**Search over strain along a shortest lattice vector under uniaxial stress for a target minimum direct gap in InS (single layer)**

At which strain along a shortest lattice vector under uniaxial stress does InS (single layer) attain a minimum direct gap of 1.703 eV, within 0.010 eV? The question was addressed by a series of PBEsol calculations in VASP. Runs can be carried out at 0, +1.5, +3 and +4.5 % and at no other settings.

The first setting tested was 0 %, giving 2.005 eV.

The first run was made at the extreme end of the available settings, and its result was too high. Only settings on one side therefore remain, and +1.5 % was taken next. It gave 1.908 eV.

A straight line through the last two runs reaches the target at about +4.7 %. The nearest available setting, +4.5 %, gave 1.705 eV.

The required value of 1.703 eV is reproduced within the tolerance. No further settings were tried.